ZnAg (CsCl type): finding the strain along [111] under uniaxial stress that gives a chosen volume per atom

At what strain along [111] under uniaxial stress does the volume per atom of ZnAg (CsCl type) reach 15.544 Å³, within 0.010 Å³? Calculations with r2SCAN in VASP 6.6.1 answer this question. Runs are possible at -1, 0, +1 and +2 % and at no other setting.

A first calculation at -1 % gives 15.475 Å³.

At this stage the value is too low. Because stretching a crystal usually gives it more volume, the search moves to +1 %. The result is 15.633 Å³.

A straight line through the last two runs reaches the target at about -0.1 %. The nearest available setting is 0 %, and it gives 15.547 Å³.

This value is close enough to the target of 15.544 Å³. No further run is needed.